### Dependence of the mean nearest-neighbour distance of SrTi2PbO6 (I-42m) on biaxial strain in the (001) plane

The question addressed here is at which biaxial strain in the (001) plane the mean nearest-neighbour distance of SrTi2PbO6 (I-42m) comes to 2.1015 Å within 0.0010 Å. Calculations with PBEsol in VASP provide the answer. Runs can be carried out at -1, -0.5, 0, +0.5 and +1 %, and at no other setting.

At 0 %, the initial run gives 2.0973 Å. Physical reasoning fixes the next step. The present value is too low, and stretching a crystal usually moves its atoms apart, so the search continues with +1 %, giving 2.1048 Å. Following a straight line through the two latest results leads to about +0.56 %. The nearest setting, +0.5 %, produces 2.1012 Å. With the result inside the tolerance, the search is complete after three runs.